Which pressure gives TiPbN2 (R-3m) a mean nearest-neighbour distance of 2.2346 Å, within 0.0020 Å? Calculations with PBE in VASP settle this. Only 0, 2, 4, 6 and 8 GPa are available as settings for the runs.

At 0 GPa, the first calculation yields 2.2665 Å. The current value is too high. Physics tells us that pressure usually brings the atoms closer together. On that basis we pick 4 GPa next and get 2.2497 Å. Fitting a straight line to the last two runs puts the target near 7.6 GPa. We take 8 GPa, the closest setting, which yields 2.2345 Å. The result falls within the tolerance, and we stop after three runs.

The table gives the full list of runs in the order in which they were made.

\begin{tabular}{lr}
\hline
pressure (GPa) & mean nearest-neighbour distance (Å) \\
\hline
0 & 2.2665 \\
4 & 2.2497 \\
8 & 2.2345 \\
\hline
\end{tabular}